## Change in volume per atom across gadolinium-doped crystals: a search for a target value

Among 11 gadolinium-doped crystals, we look for a change in volume per atom of 0.91 % within 0.10 %, computing each candidate with MACE-MPA-0 in MACE 0.3.16.

The table below lists the distance to the site's neighbours of each candidate from earlier calculations.

```
candidate  crystal structure                      defect  mean distance to neighbours (Å)
ScIr2            cubic Laves  Gd-doped, cell of 24 atoms                             3.14
PbTe               rock salt  Gd-doped, cell of 32 atoms                             3.18
YOs2                P6_3/mmc  Gd-doped, cell of 36 atoms                             3.18
Bi2SeO2               I4/mmm  Gd-doped, cell of 25 atoms                             2.33
ScN                rock salt  Gd-doped, cell of 32 atoms                             2.35
ZrO2                  P2_1/c  Gd-doped, cell of 24 atoms                             2.33
Nb                       bcc  Gd-doped, cell of 32 atoms                             2.98
Ru                       hcp  Gd-doped, cell of 36 atoms                             2.80
Ga2O3                   R-3c  Gd-doped, cell of 40 atoms                             2.26
InCuSe2                I-42d  Gd-doped, cell of 32 atoms                             2.78
La2O3                  P-3m1  Gd-doped, cell of 30 atoms                             2.47
```

Among gadolinium-doped crystals, a larger distance to the site's neighbours has mostly gone together with a smaller change in volume per atom in earlier results, and the search makes use of this.

The first candidate is Gd-doped ScN, and its change in volume per atom comes out as 2.48 %.

To lower the result, we pick Gd-doped InCuSe2, whose distance to the site's neighbours is larger at 2.78 Å. The calculation gives 0.90 %.

The result lies within the tolerance. We take this crystal as the answer and end the search.